# Finding a chosen density of states near the Fermi level among crystals that contain vanadium

The aim is to find, among 11 crystals that contain vanadium, a crystal whose density of states near the Fermi level is 1.030 states/eV per atom, to within 0.020 states/eV per atom. Candidates are calculated one after the other using PBEsol in VASP 6.6.1.

From earlier calculations, the candidates have the following values of mean nearest-neighbour distance.

```
candidate	mean nearest-neighbour distance (Å)
TaVCN (R-3m)	2.102
VSe (WC type)	2.485
Ti2Ta2VN5 (I4mm)	2.084
V3Cu2 (I4/mmm)	2.502
VCo4Ru5 (P4/mmm)	2.497
Hf2TiVN4 (I4/mmm)	2.167
TiVC2 (P4/mmm)	2.098
Hf2V (P-6m2)	2.788
Zr2VN (P6_3/mmc)	2.419
VPt2Si (P2_1/m)	2.447
TaVBe2B2 (P-6m2)	2.031
```

Among crystals that contain vanadium, a larger mean nearest-neighbour distance has mostly gone with a higher density of states near the Fermi level in earlier results. That is a useful guide for picking the next candidate.

The first crystal calculated is V3Cu2. Its density of states near the Fermi level is 0.737 states/eV per atom. That is below the target. Next comes Hf2V, with a larger mean nearest-neighbour distance of 2.788 Å, and it gives 1.029 states/eV per atom. This is the crystal that was being looked for, so the search ends here.